### Finding the pressure that gives Pb4SeS3 (R-3m) a chosen volume per atom

Using MACE-MPA-0 in MACE, I searched for the pressure at which Pb4SeS3 (R-3m) has a volume per atom of 28.037 Å³, within 0.100 Å³. My runs can be set up at 0, 1.5, 3 and 6 GPa and nowhere else.

At 6 GPa, the first run gives 25.363 Å³. So far the value is too low. Since pressure lowers the volume per atom, I moved to 3 GPa, which gives 26.501 Å³.

A straight line through the last two runs reaches the target at about -1.0 GPa. The nearest setting available is 0 GPa, which gives 27.995 Å³. With this result the search is finished, after three runs in total.